Among 12 crystals of space group R-3m, a crystal is sought whose maximum zone-centre phonon frequency without LO shift lies within 20.0 cm⁻¹ of 178.3 cm⁻¹. The maximum zone-centre phonon frequency without LO shift is obtained candidate by candidate from MACE-MPA-0 calculations in MACE.

Earlier calculations give the following values of the volume per atom for the candidates.

| candidate | volume per atom (Å³) |
|---|---|
| AlCo2Rh | 12.5 |
| LuSiO | 16.1 |
| CoCu3 | 11.7 |
| Zr3Hf2Se10 | 22.0 |
| Lu2BiAs | 26.3 |
| ScAl2CNO | 11.3 |
| Ga2HgPb2O6 | 17.7 |
| Ni2SeS | 14.3 |
| Sc5PN4 | 12.7 |
| TaNbGa2Fe4 | 13.2 |
| BaAu4P2 | 21.6 |
| NiPtSi4 | 15.0 |

The choice among the candidates draws on earlier results for crystals of space group R-3m, in which those with a larger volume per atom mostly have a lower maximum zone-centre phonon frequency without LO shift.

The first candidate is NiPtSi4, whose maximum zone-centre phonon frequency without LO shift comes out as 320.1 cm⁻¹. The last result is too high, so a crystal with a larger volume per atom was taken next: Ga2HgPb2O6, with a volume per atom of 17.7 Å³. It gave 675.7 cm⁻¹. For Ga2HgPb2O6, the rule of thumb did not hold: the result moved away from the target. Evidently more than the volume per atom is involved, and the search proceeds. Since the value exceeds the target, the next candidate was chosen with a larger volume per atom. This is Lu2BiAs, at 26.3 Å³, and the result was 170.2 cm⁻¹. The result matches the target of 178.3 cm⁻¹, so this is the crystal that was looked for.